Which uniaxial strain along z gives BeS (zinc blende) a volume per atom of 14.36 Å³, to within 0.02 Å³? This is determined by calculations with r2SCAN in the unnamed plane-wave code. Only the settings -3, -2.5, -2, -1.5, -1, -0.5 and 0 % are available for runs.

The first run, at 0 %, gives 14.43 Å³. The result so far is too high, and stretching a crystal usually gives it more volume. This points to -0.5 %. Result: 14.35 Å³. This is within the tolerance, and the search ends after two runs.